Search among crystals that contain niobium for a crystal with a given formation energy

This search looked for a crystal among 11 crystals that contain niobium whose formation energy was -0.6099 eV/atom to within 0.1000 eV/atom. Each candidate was calculated separately with PBEsol in VASP. For each candidate, the mean atomic mass was known beforehand:

| candidate | structure | mean atomic mass (u) |
|---|---|---|
| Ta2NbVO8 | C222 | 52.81 |
| ZrNbO4 | R-3m | 41.35 |
| Nb2S5 | P2/m | 49.44 |
| Nb6InPt | Pm-3 | 108.42 |
| Hf3Nb2N5 | R-3m | 79.13 |
| Nb3VN5 | Cm | 44.41 |
| HfNb2NiSi4 | Pm | 66.92 |
| RbNb2O5 | Cmmm | 43.91 |
| Nb3V3CN5 | Cm | 42.80 |
| Nb3WMo3 | R3m | 107.20 |
| TaNbAl2 | Heusler | 81.95 |

In earlier results for crystals that contain niobium, a higher formation energy was mostly found where the mean atomic mass was higher. This trend guided the search.

The search began with Ta2NbVO8, whose formation energy came out as -2.6292 eV/atom.

The value was too low. The search moved to a higher mean atomic mass with Nb6InPt (108.42 u), which gave -0.2170 eV/atom.

A straight line through the last two results gave about 99.36 u for the mean atomic mass at the target. The candidate left closest to this was Nb3WMo3, at 107.20 u, and it gave 0.3097 eV/atom.

With Nb3WMo3, the value went the wrong way despite the rule of thumb, so mean atomic mass was not the only factor. The search was continued. To bring the value down toward the target, TaNbAl2 was taken next for its lower mean atomic mass of 81.95 u. The result was 0.0411 eV/atom.

Since the last result exceeded the target, HfNb2NiSi4 was tried next, as its mean atomic mass of 66.92 u was lower. It gave -0.5701 eV/atom.

This crystal met the tolerance, and the search ended with it. In total, five runs were made.